**Finding a set band gap among crystals of space group I4_1/amd**

Which of 15 crystals of space group I4_1/amd has a band gap of 2.343 eV, within 0.100 eV? Runs with r2SCAN in VASP 6.6.1 test one candidate at a time. Table: formation energy for each candidate, from earlier calculations.

| candidate | formation energy (eV/atom) |
|---|---|
| Ag2PbO2 | −0.49 |
| NaBiO2 | −1.45 |
| BaAu2O2 | −1.31 |
| AgSbS2 | −0.19 |
| LiInS2 | −1.07 |
| IrO2 | −0.63 |
| LiInO2 | −1.99 |
| MgCuO2 | −1.83 |
| BaCu2O2 | −1.52 |
| ZnSnO2 | −1.06 |
| LiInSe2 | −0.95 |
| ZrSiS4 | −1.19 |
| SrAg2O2 | −1.31 |
| CaCrO4 | −2.47 |
| LiScSe2 | −1.81 |

For crystals of space group I4_1/amd, earlier results link formation energy and band gap. A higher formation energy mostly comes with a smaller band gap. The choice below follows this.

Start with MgCuO2. The run gives 0.000 eV. Below the target. Next candidate: CaCrO4, with a lower formation energy of −2.47 eV/atom. Result: 2.394 eV. This crystal meets the target. The search is complete.